At which strain along [100] under uniaxial stress does the uniaxial stress of NbAlO4 (C2/m) come to −2.568 GPa, within 0.500 GPa? We answer this with revPBE calculations in SIESTA 5.4.2. At present, runs can be done only at -2.4, -1.2, +1.2 and +2.4 %.

At +1.2 %, the first run gives 2.305 GPa. So far the result is too high, and more stretching needs more tensile stress. The search therefore moves to −2.4 %, giving −5.027 GPa. By a straight line through the last two points, the target lies near −1.2 %. At −1.2 %, the closest available, the result is −2.418 GPa. This is within tolerance of the target, so the search ends.